**Finding the shear strain between [0001] and [1-100] that gives Zr (hcp) the wanted mean nearest-neighbour distance**

To find at which shear strain between [0001] and [1-100] the mean nearest-neighbour distance of Zr (hcp) comes to 3.1553 Å, within 0.0020 Å, we ran calculations with PBEsol in SIESTA. Only the settings 0, +1.12, +2.25 and +3.38 % can be used for the calculations.

Starting at +2.25 %, the calculation gives 3.1234 Å. The value is too low, and a single run does not indicate the direction. A second run at +1.12 % therefore follows, and it gives 3.1391 Å. A straight line through the last two runs reaches the target at about 0.0 %. The nearest available setting is 0 %, which gives 3.1550 Å. That result is close enough to 3.1553 Å, and the search stops.

The table below lists every run described above, in the order in which they were carried out.

```
strain (%),mean nearest-neighbour distance (Å)
2.25,3.1234
1.12,3.1391
0,3.1550
```